The task is to find the biaxial strain in the (0001) plane at which NbSiC2 (P3m1) has a density of 5.08 g/cm³, to within 0.01 g/cm³, using calculations with PET-OMAD-S in UPET 0.3.1. Keep in mind that runs are available only at -2, -1, 0, +1 and +2 %, so the answer has to be one of these values.

As a starting point we take 0 %, and the result is 4.94 g/cm³.

Since the value is too low and stretching a crystal usually lowers its density, there is no need to test settings on the other side. The next run, at -2 %, produces 5.08 g/cm³. The result is within the accepted tolerance, so we can stop.